For SiO2 (P6_222), the band gap depends on the biaxial strain in the (11-20) plane. The search seeks a band gap of 7.33 eV, within 0.01 eV. The calculations use GPAW 26.7.0 with HSE06@PBE. All structures were first relaxed with PBE. The values were then calculated on these structures. Runs can be made at -0.8, 0, +0.8 and +1.6 % only.

The first run, at 0 %, gives 7.38 eV. This is too high. One run does not show which way to go. A second run is made at +1.6 %. It gives 7.25 eV. By a linear estimate, the target lies at about +0.62 %. The run is made at +0.8 %, the nearest possible setting. It yields 7.33 eV. The result lies within the tolerance. No further runs were needed.